We have 11 crystals that contain cadmium. We want one with a band gap of 1.5 eV, give or take 0.2 eV. Each candidate is calculated separately with PBE0@PBE in GPAW 26.7.0. All structures had already been relaxed with PBE. The values here were calculated on those structures.

Each candidate comes with a known mean atomic mass. The table shows these values.

```
candidate                  mean atomic mass (u)
CsCdIF2 (Pmmm)                            82.04
Cd6TeSe2S3 (P31m)                         88.02
CdF2 (Pnma)                               50.14
Mg2CdO3 (Cm)                              34.84
MgCdW2O8 (P2)                             52.70
Zn2CdO3 (Cm)                              48.53
CaCdAsI (Pmm2)                            88.58
Ta2Cd2O7 (Fd-3m)                          63.52
MgCd3HgTe5 (R3m)                         120.01
KCdCl3 (cubic perovskite)                 51.57
CdPb2Se3 (P-3m1)                         127.29
```

Earlier results for crystals that contain cadmium show a trend. Those with a higher mean atomic mass mostly have a smaller band gap. We use this to guide the choice. Take Mg2CdO3 first. It gives 3.5 eV. That is too high. So we want a crystal whose mean atomic mass is higher. We take CsCdIF2, with a mean atomic mass of 82.04 u. It gives 3.9 eV. That is a step back. CsCdIF2 moved away from the target, against the trend. So the mean atomic mass alone does not decide it. To bring the result down, the search picks a crystal with a higher mean atomic mass: CdPb2Se3 (127.29 u). It gives 1.5 eV. This is close enough to 1.5 eV. So this crystal is the one we wanted.